We determine the strain along [100] under uniaxial stress at which CoNiCu2 (Pmm2) attains a density of 8.927 g/cm³ to within 0.007 g/cm³, using MACE-MPA-0 in MACE. The accessible settings are restricted to -1, 0, +1 and +2 %.

We start at 0 % and obtain 8.905 g/cm³.

The value obtained so far is too low. It is known that stretching a crystal usually lowers its density, so the search moves to -1 % and obtains 8.939 g/cm³.

The target of 8.927 g/cm³ is bracketed by the neighbouring settings -1 % and 0 %, and no setting lies in between. Of the two, -1 % comes closer with 8.939 g/cm³, still outside the tolerance. Linear interpolation suggests about -0.6 %.